Search for the biaxial strain in the (110) plane that brings the strain normal to the plane of InP (zinc blende) to -1.55 %, within 0.20 %. The values are calculated with GFN1-xTB in tblite. Only the following settings are available: -2, -1, +1 and +2 %.

At +1 %, the first run gives -0.88 %. Because a crystal that is stretched in a plane usually gets thinner across it and the current value is too high, the next setting to try is +2 %. This yields -1.68 %. This lies within the tolerance. The search ends.